We look for the pressure that brings the change in volume per atom of K2LaCuCl6 (Fm-3m) to -5.426 %, allowing a tolerance of 0.500 %. The calculations use PBEsol in VASP 6.6.1. Calculations are available only at 2, 4, 6 and 8 GPa, so the answer has to be one of these settings.

We begin at 4 GPa and obtain -9.127 %.

Too low so far. Since one run alone does not show which way to go, a second one follows at 8 GPa, yielding -14.991 %.

Drawing a straight line through the last two results, we expect the target near 1.5 GPa. We therefore run at 2 GPa, the closest available setting, and obtain -5.164 %.

We have thus reached -5.426 % within the tolerance, and the search finishes here.

The following table summarises each run in turn, from first to last.

```
pressure (GPa),change in volume (%)
4,-9.127
8,-14.991
2,-5.164
```